I looked for a crystal among 10 crystals that contain lead whose band gap is 2.85 eV, allowing 0.10 eV either way, using r2SCAN in VASP on one candidate at a time. The geometries come from an earlier relaxation with PBEsol.

The candidates and their mean atomic masses, which are already known:

| candidate | structure | mean atomic mass (u) |
|---|---|---|
| TaNi2Pb | Heusler | 126.38 |
| BaHf2PbO6 | Pmm2 | 79.75 |
| BaPb | Cmcm | 172.26 |
| La2ZrPbO6 | P2_1/c | 67.22 |
| MoPbO4 | I4_1/a | 61.19 |
| La2Sc2SiPb | I4mm | 100.50 |
| Co2Ni2GePb | P3m1 | 85.85 |
| ZrTiPb2O6 | Pmm2 | 64.95 |
| HgMo4Pb | C2/m | 131.93 |
| CsPbCl3 | I4/mcm | 89.29 |

The choice is guided by earlier results for crystals that contain lead, where a higher mean atomic mass has mostly come with a smaller band gap. My first calculation is for TaNi2Pb. The result is 0.00 eV. The result is too low. Next is MoPbO4, whose mean atomic mass is lower at 61.19 u, and it gives 2.83 eV. I stopped here, since this crystal fits the target of 2.85 eV.